**Determination of the biaxial strain in the (001) plane that gave Ga3AlAs4 (Pm) the wanted minimum direct gap**

The task was to find the biaxial strain in the (001) plane at which the minimum direct gap of Ga3AlAs4 (Pm) reached 1.522 eV, within 0.010 eV. This was determined with HSE06@PBE calculations in GPAW 26.7.0. The structures were not relaxed in these runs. They had been relaxed earlier with PBEsol. The available runs covered -2, -1, 0, +1 and +2 %, and nothing in between or beyond.

The starting point was 0 %. The result was 1.438 eV. The result fell short of the target, and a single run did not show which way to go. A second run at +1 % gave 1.355 eV.

A straight line through the last two runs reached the target at about -1.0 %. The nearest available setting was -1 %, which gave 1.492 eV. The last step went the right way but not far enough, so the next run was at -2 %. It gave 1.516 eV. The tolerance was met, and the search ended here.

All runs from the steps above were collected in the table below, earliest first.

| strain (%) | minimum direct gap (eV) |
|---|---|
| 0 | 1.438 |
| 1 | 1.355 |
| -1 | 1.492 |
| -2 | 1.516 |